The aim was to find which of 8 crystals of space group P3_221 had a maximum zone-centre phonon frequency without LO shift of 995.7 cm⁻¹, within 30.0 cm⁻¹. The maximum zone-centre phonon frequency without LO shift was calculated for one candidate at a time with PBEsol in VASP 6.6.1.

Values of the volume per atom from earlier calculations are given below for all candidates.

| candidate | volume per atom (Å³) |
|---|---|
| AlAsO4 | 13.897 |
| CO2 | 7.171 |
| AlNO4 | 9.821 |
| AlSbO4 | 15.342 |
| AlBiO4 | 15.329 |
| SiSe2 | 24.750 |
| AlPO4 | 13.200 |
| Te | 32.016 |

For crystals of space group P3_221, a larger volume per atom had mostly gone with a lower maximum zone-centre phonon frequency without LO shift in earlier results, and this was used to decide which candidate to try. First, AlPO4 was calculated: 1198.9 cm⁻¹. The result was too high. Next came AlSbO4, with a larger volume per atom of 15.342 Å³, which gave 923.3 cm⁻¹. By a straight line through the last two points, the target lay at a volume per atom of about 14.779 Å³. Among the remaining candidates AlBiO4 was nearest (15.329 Å³) and gave 825.7 cm⁻¹. With AlBiO4, the result moved away from the target despite its volume per atom. The rule of thumb did not hold here, and the search went on. Being too low, the result pointed to a smaller volume per atom. AlAsO4 (13.897 Å³) was calculated next and gave 996.2 cm⁻¹. This one fell within the tolerance and was taken as the result of the search for 995.7 cm⁻¹.